Which of 17 crystals of space group P3m1 has a band gap of 0.352 eV, within 0.080 eV? The candidates are calculated one by one with PBE+D3 in GPAW. Prior to these calculations, all structures were relaxed with PBE. Prior to the search, the mean atomic mass of each candidate is known. These values are given below.

```
candidate	mean atomic mass (u)
Hg4TeSeS2	134
MgZnHgTe3	112
Mg4TeSeS2	46
MgZnSe2	62
CdHgTeSe	130
Zn2Be2SeS3	40
Mg7ZnS8	31
AlGaIn2N4	48
AlGa5As6	69
AlGa2As2N	55
LiCuCl2	35
GaInSbAs3	89
CdHgAsCl	106
CdSiSbN	69
Si5SnC6	28
In2AsN	80
ZnHgPbTe3	143
```

The choice is guided by earlier results for crystals of space group P3m1, in which those with a higher mean atomic mass mostly have a smaller band gap.

For CdHgAsCl, the first candidate, the calculated band gap is 0.000 eV.

This is too low, so a crystal with a lower mean atomic mass is taken next: In2AsN, whose mean atomic mass is 80 u. It gives 0.000 eV.

The result lies below the target. Moving to a lower mean atomic mass, the next candidate is AlGa5As6, at 69 u, and it gives 0.364 eV.

This identifies the crystal sought, after three runs.